**Matching a target Fermi velocity within a set of crystals with the fluorite structure**

The aim of this numerical experiment is to find, among 12 crystals with the fluorite structure, one whose Fermi velocity is 1.9 ×10⁵ m/s within 0.3 ×10⁵ m/s. The Fermi velocity is calculated with LDA in SIESTA, one candidate at a time.

The starting point is the volume per atom of the candidates, taken from earlier calculations and given in the following table.

| candidate | volume per atom (Å³) |
|---|---|
| CoSi2 | 12.3 |
| NiAs2 | 16.0 |
| CoMo2 | 14.9 |
| CoCu2 | 12.6 |
| NiW2 | 15.2 |
| PtW2 | 17.9 |
| PtSn2 | 22.3 |
| HfH2 | 8.3 |
| TiH2 | 6.8 |
| AuSb2 | 25.7 |
| PtPb2 | 24.8 |
| IrSi2 | 15.0 |

For crystals with the fluorite structure, earlier results indicate that a larger volume per atom mostly comes with a higher Fermi velocity, so the next candidate is picked accordingly.

1. The calculation for HfH2, the first candidate, yields 2.9 ×10⁵ m/s.
2. Because the last result is too high, we move to TiH2, whose volume per atom of 6.8 Å³ is smaller. The calculation yields 2.0 ×10⁵ m/s.

With this value inside the tolerance, the crystal sought has been found, and the search ends after two runs.